Target mean nearest-neighbour distance for LiAg3Rh2O6 (C2/m): search over strain along [001] under uniaxial stress

This search targets a mean nearest-neighbour distance of 2.053 Å, within 0.001 Å, for LiAg3Rh2O6 (C2/m), varying the strain along [001] under uniaxial stress. All runs use MACE-MPA-0 in MACE 0.3.16. Calculations are available only at the following settings: 0, +1.5, +3 and +4.5 %.

Run 1 is made at +4.5 % and gives 2.064 Å.

It is known that stretching a crystal usually moves its atoms apart. As the value was too high, the search moved to +1.5 %, and the result was 2.053 Å.

The deviation from the target is within the tolerance. The search therefore ends.